The question is at which pressure the minimum optical phonon frequency of Al2Pt (antifluorite) reaches 248.71 cm⁻¹, within 0.80 cm⁻¹. We answer it with AM05 calculations in SIESTA. The available runs are at 0, 1.5, 3 and 4.5 GPa only.

The first run, at 0 GPa, gives 242.10 cm⁻¹. The first run used a setting at the end of the range. Its result was too low. Only settings on one side remain. The next run uses 1.5 GPa. It gives 248.90 cm⁻¹. This is close enough to 248.71 cm⁻¹, within the tolerance. The search ends after two runs.